The question addressed here is at which strain along [0001] under uniaxial stress the mean nearest-neighbour distance of Si5SnC6 (P3m1) reaches 1.8970 Å, within 0.0020 Å. It is answered by PET-OMat-S calculations in UPET. Within the present scheme, calculations are possible exclusively at -2, -1, 0, +1 and +2 %.

The search begins at 0 %, where the value is 1.9086 Å. The current value is too high. It is known that stretching a crystal usually moves its atoms apart. The search therefore moves to -1 %, which yields 1.8975 Å. The target, 1.8970 Å, is thus reached within the tolerance after two runs.